Finding the biaxial strain in the (001) plane at which SrTiZnNi2 (Amm2) reaches a target density of states near the Fermi level

For SrTiZnNi2 (Amm2), the biaxial strain in the (001) plane is varied until the density of states near the Fermi level comes to 0.877 states/eV per atom, within 0.008 states/eV per atom. The calculations use PBEsol in Quantum ESPRESSO 7.5. Only the settings -2, -1, 0, +1 and +2 % are available for runs.

Starting at 0 % gives 0.823 states/eV per atom.

Since one run cannot show the direction, and the value is below the target, the next run is at +2 %. It yields 0.900 states/eV per atom.

From the last two runs, a linear estimate gives roughly +1.4 %. The closest setting that can be used is +1 %. It yields 0.858 states/eV per atom.

Between the neighbouring settings +1 % and +2 % the result passes through 0.877 states/eV per atom, yet neither is within tolerance. The nearer of the two is +1 %, giving 0.858 states/eV per atom. The linear estimate for the target is about +1.5 %.